We determine the pressure at which the mean nearest-neighbour distance of AlAs (zinc blende) reaches 2.4449 Å, within 0.0020 Å, using PBEsol calculations in VASP. Calculations are available only at 0, 1, 2 and 3 GPa.

The calculation at 0 GPa, the starting point, gives 2.4600 Å. The value so far is too high. Since pressure usually brings the atoms closer together, the next run used 2 GPa, which gave 2.4387 Å. A straight line through the last two runs reaches the target at about 1.4 GPa. The nearest available setting, 1 GPa, gives 2.4491 Å. Although 2.4449 Å falls between the results for the adjacent settings 1 GPa and 2 GPa, neither lies within the tolerance. The closest result is 2.4491 Å, from 1 GPa. A linear estimate between the two places the target at about 1.4 GPa.